Target mean nearest-neighbour distance among crystals of space group I-4

The aim is to find, among 11 crystals of space group I-4, a crystal whose mean nearest-neighbour distance is 2.37 Å within 0.04 Å. Each candidate is calculated in turn with PET-OMat-S in UPET.

The mean atomic mass of each candidate is already known and is listed below.

\begin{tabular}{lr}
\hline
candidate & mean atomic mass (u) \\
\hline
LiCdPS4 & 39.8 \\
AlGa4Sb5 & 91.5 \\
LiFePO4 & 22.5 \\
Li2AlInTe4 & 83.3 \\
AlGa4As5 & 68.0 \\
AlGa4P5 & 46.1 \\
ZnCuAgSnSe4 & 83.9 \\
ZnAl2Se4 & 62.2 \\
LiPbBO4 & 41.3 \\
GaIn2BAs4 & 76.2 \\
In5As4P & 90.5 \\
\hline
\end{tabular}

Among crystals of space group I-4, a higher mean atomic mass mostly goes with a larger mean nearest-neighbour distance. This is known from earlier results. We use it to choose the next candidate.

The first candidate is LiFePO4, with a mean nearest-neighbour distance of 1.69 Å. This result is too low, so the next candidate should have a higher mean atomic mass. It is AlGa4As5, with a mean atomic mass of 68.0 u, and gives 2.49 Å. The last two results, joined by a straight line, point to a mean atomic mass of about 61.2 u. ZnAl2Se4 is nearest among those left (62.2 u) and gives 2.44 Å. A linear estimate from the last two results places the target near a mean atomic mass of 54.1 u. The closest remaining candidate is AlGa4P5, at 46.1 u, which gives 2.38 Å. This value is within the tolerance. The search ends with this crystal, after four runs.